At what pressure does the minimum direct gap of NaYAsBr (R3m) come to 3.113 eV, within 0.020 eV? To find out, calculations were run with PBEsol0 in the unnamed code. Before these calculations, the structures had been relaxed with LDA. Calculations are available only at the settings 0, 2, 4, 6 and 8 GPa.

A first calculation at 2 GPa gives a value of 3.387 eV.

The value is above the target, and one result alone does not indicate the direction to go. A second run at 4 GPa gives 3.279 eV.

The last two results, joined by a straight line, point to about 7.1 GPa. Since the nearest available setting is 8 GPa, the next run is made there. It gives 3.100 eV.

This is close enough to the target of 3.113 eV, and the search stops.

Each run mentioned above appears in the table below, listed in the order of its calculation.

```
pressure (GPa),minimum direct gap (eV)
2,3.387
4,3.279
8,3.100
```